### Selecting one of the crystals of space group Pmmm by its formation energy

Target: a formation energy of -1.12 eV/atom ± 0.09 eV/atom. Candidates: 11 crystals of space group Pmmm. Method: PBEsol, Quantum ESPRESSO 7.5, one candidate per run. Below is the known mean atomic mass of every candidate.

| candidate | mean atomic mass (u) |
|---|---|
| ZrTi2PdSi4 | 50.7 |
| Zr2TiMoB8 | 34.4 |
| Sr2CaFeO4 | 41.9 |
| MnCoNi5Ir | 74.9 |
| Nb4As3C | 76.1 |
| Nb7MoN8 | 53.6 |
| Ti2NbVSe8 | 72.6 |
| TaNb3O8 | 49.0 |
| TiPtSi2 | 74.8 |
| Mn2Ni5Pt | 74.8 |
| Fe2Ni2PdPt3 | 115.1 |

For crystals of space group Pmmm, previous results show that the formation energy is mostly higher where the mean atomic mass is higher. The next candidate is chosen with this in mind. First to be calculated is Fe2Ni2PdPt3, with -0.17 eV/atom. Since the value lies above the target, Nb4As3C is chosen for its lower mean atomic mass of 76.1 u. Its result is -0.27 eV/atom. Above target. Next: Nb7MoN8, lower mean atomic mass (53.6 u). Result: -1.08 eV/atom. The crystal sought has thus been found, and the search is complete.